Selecting one of the films with (110) faces that contain iridium by its work function

We looked for a crystal with a work function of 4.86 eV, within 0.02 eV, among 15 films with (110) faces that contain iridium. Each candidate was calculated in turn with PBE in VASP 6.6.1. Values of the mean nearest-neighbour distance, known for each candidate from earlier work, are given in the table below.

| candidate | crystal structure | film | mean nearest-neighbour distance (Å) |
|---|---|---|---|
| NiIr(110) | P4/mmm | 7.5 Å | 2.5498 |
| TaIrSi2(110) | Pmn2_1 | 10.0 Å | 2.4483 |
| IrMo(110) | Pmma | 4.7 Å | 2.5339 |
| Al3NiRhIr(110) | P4mm | 8.4 Å | 2.5189 |
| Ni2AuIr(110) | Pmmm | 6.5 Å | 2.5520 |
| CoIrMo2Si2(110) | – | 8 Å, Ir at the surface | 2.3759 |
| IrRu(110) | P4/mmm | 3.8 Å | 2.5658 |
| Co3Ir(110) | Cmc2_1 | 13.1 Å | 2.4862 |
| Co2NiIr(110) | Pmmm | 6.3 Å | 2.4937 |
| HfIrSi2(110) | Pmn2_1 | 9.9 Å | 2.4904 |
| Al3NiCuIr(110) | P4mm | 8.4 Å | 2.5080 |
| AgIrRu2(110) | Pmmm | 4.5 Å | 2.5772 |
| PdIr(110) | P4/mmm | 5.8 Å | 2.6859 |
| IrTe2(110) | C2/m | 9.3 Å | 2.5838 |
| Al2PtIr(110) | P4/mmm | 8.2 Å | 2.6035 |

Previous results had indicated that, among films with (110) faces that contain iridium, a larger mean nearest-neighbour distance usually meant a larger work function, and candidates were chosen with this in view.

For Ni2AuIr(110), the first candidate, the work function was 5.20 eV. The value lay above the target. The next candidate therefore had a smaller mean nearest-neighbour distance: TaIrSi2(110), with 2.4483 Å, which gave 4.65 eV. By a linear estimate through the last two results, the target lay at a mean nearest-neighbour distance of about 2.4879 Å. Of those not yet calculated, Co3Ir(110), at 2.4862 Å, came closest. It gave 4.77 eV. A straight line through the two most recent results met the target at a mean nearest-neighbour distance of about 2.5146 Å. Since Al3NiRhIr(110) came nearest with 2.5189 Å, it was taken next and gave 4.86 eV. It was thus the crystal that had been looked for, with a result matching the target of 4.86 eV.